Finding the strain along [100] under uniaxial stress at which MnFeCo2 (P2/m) reaches a given density

The target is a density of 8.109 g/cm³ for MnFeCo2 (P2/m), with a tolerance of 0.009 g/cm³. The setting to be varied is the strain along [100] under uniaxial stress. All runs use PBE in VASP 6.6.1. Only the settings 0, +1, +2 and +3 % can be computed. Values between them are not available.

At 0 %, the starting point, the value is 8.224 g/cm³. The current value is too high. We recall that stretching a crystal usually lowers its density. This points to +2 % as the next setting, and the calculation gives 8.135 g/cm³.

The last two runs define a straight line. It meets the target at roughly +2.6 %. The closest setting available is +3 %, with a result of 8.090 g/cm³. The target of 8.109 g/cm³ falls between the results of +2 % and +3 %, which are adjacent settings. Both miss the tolerance. We therefore report +3 % as the closest, with 8.090 g/cm³. A linear estimate gives about +2.6 % for the target.

For reference, the runs are listed below in the order in which they were made.

```
strain (%)  density (g/cm³)
0                     8.224
2                     8.135
3                     8.090
```